Screening crystals of space group P222_1 that contain sulfur for a chosen formation energy

I go through 11 crystals of space group P222_1 that contain sulfur one by one, calculating the formation energy with PBEsol in VASP, until one is within 0.040 eV/atom of -1.121 eV/atom.

The mean atomic mass of each candidate, known before the search:

| candidate | mean atomic mass (u) |
|---|---|
| InTlAu2S4 | 105.17 |
| Sc2CuAgS4 | 48.70 |
| AlGaAg2S4 | 55.09 |
| ScInAg2S4 | 62.97 |
| ScInCu2S4 | 51.89 |
| ScInAu2S4 | 85.24 |
| In2AgAuS4 | 82.84 |
| Mg4HfTiS8 | 41.43 |
| GeSnS4 | 53.26 |
| Ga2AgAuS4 | 71.57 |
| Li2ScInS4 | 37.74 |

My choice follows earlier results for crystals of space group P222_1 that contain sulfur, in which a higher mean atomic mass mostly came with a higher formation energy. I begin with AlGaAg2S4 and get -0.642 eV/atom. Above target, so I go to Li2ScInS4, with a lower mean atomic mass of 37.74 u, and get -1.263 eV/atom. A straight line through the last two results puts the target at a mean atomic mass of about 41.71 u. Of the candidates left, Mg4HfTiS8 is nearest (41.43 u), and it gives -1.419 eV/atom. The result for Mg4HfTiS8 moved away from the target, against the rule of thumb, so mean atomic mass is not all that counts. I carry on. Since the value is too low, I pick ScInCu2S4, whose mean atomic mass is higher at 51.89 u. Result: -0.837 eV/atom. The linear estimate from the last two results is a mean atomic mass of roughly 46.79 u. The closest remaining candidate is Sc2CuAgS4, at 48.70 u. Result: -1.133 eV/atom. This crystal meets the target of -1.121 eV/atom, and the search is over.